### Finding a crystal with a set maximum zone-centre phonon frequency without LO shift among crystals that contain antimony

Which of 8 crystals that contain antimony has a maximum zone-centre phonon frequency without LO shift of 369.1 cm⁻¹, within 7.0 cm⁻¹? The search answers this by calculating one candidate at a time with r2SCAN+SOC in the unnamed code. The volume per atom of each candidate is known from earlier calculations. The table lists these values.

| candidate | structure | volume per atom (Å³) |
|---|---|---|
| YPtSb | half-Heusler | 23.734 |
| InSb | zinc blende | 35.228 |
| Ga4SbAsP2 | R3m | 22.908 |
| GaSb | zinc blende | 28.825 |
| ZnSnSb2 | P-4m2 | 31.549 |
| Al4SbAsP2 | R3m | 23.168 |
| Ga3In2Sb5 | C2 | 31.261 |
| In4SbAsP2 | R3m | 28.662 |

Among crystals that contain antimony, a larger volume per atom mostly goes with a lower maximum zone-centre phonon frequency without LO shift. The search uses this to pick candidates. Candidate 1 is YPtSb, with a maximum zone-centre phonon frequency without LO shift of 184.7 cm⁻¹. This result is too low. A crystal with a smaller volume per atom is therefore next. This is Ga4SbAsP2, with a volume per atom of 22.908 Å³. It gives 366.4 cm⁻¹. The result matches the target of 369.1 cm⁻¹ within the tolerance. The search ends with this crystal.